Which of the films that contain oxygen has the ionisation energy we are after

The question was which of 12 films that contain oxygen has an ionisation energy of 6.604 eV, within 0.100 eV. I calculated the ionisation energy one candidate at a time with PBEsol in VASP 6.6.1. I have listed the mean nearest-neighbour distance for every candidate below, as known from earlier calculations.

| candidate | crystal structure | film | mean nearest-neighbour distance (Å) |
|---|---|---|---|
| ScAlGa2O6(100) | – | 12 Å, Sc at the surface | 1.8552 |
| LaZnSbO(100) | P4/nmm | 4.2 Å | 2.4119 |
| KClO3(010) | P2_1/m | 5.6 Å | 1.7281 |
| BaSnPbO4(001) | – | 13 Å, Pb at the surface | 2.2309 |
| CaLi2SiO4(100) | I-42m | 12.6 Å | 1.7969 |
| Na2O(111) | antifluorite | 12.8 Å | 2.3947 |
| Al2Si2O7(001) | C2/c | 13.2 Å | 1.6458 |
| Y2Si3N4O3(100) | P-42_1m | 7.6 Å | 1.7322 |
| Bi2SeO2(101) | I4/mmm | 3.7 Å | 2.2771 |
| GeO2(0001) | P3_221 | 5.7 Å | 1.6998 |
| Al4GeO8(001) | C2/m | 22.7 Å | 1.7937 |
| LiNiO2(100) | C2/m | 9.5 Å | 1.8961 |

Among films that contain oxygen, a larger mean nearest-neighbour distance has mostly gone with a lower ionisation energy in earlier results. That steered which candidate I picked next. First up was LaZnSbO(100), with a result of 3.571 eV. The value was below the target. Going to a smaller mean nearest-neighbour distance meant ScAlGa2O6(100), at 1.8552 Å, which gave 6.546 eV. This one fits, and the search ended after two runs.